The question was at which biaxial strain in the (100) plane the volume per atom of InPt5As (P4/mmm) would reach 17.049 Å³, within 0.010 Å³. Calculations with MACE-MPA-0 in MACE 0.3.16 were used to answer it. Calculations could be performed at 0, +1, +2 and +3 %, and at these settings alone.

A first run was made at 0 %. It gave 16.746 Å³. So far the result had been too low. It is known that stretching a crystal usually gives it more volume. The search therefore moved to +2 %, and this gave 16.948 Å³. A linear estimate from the last two runs placed the target near +3.0 %. The run was made at the nearest available setting, +3 %, and gave 17.042 Å³. Since the value was within the tolerance, the search concluded, having required three runs in all.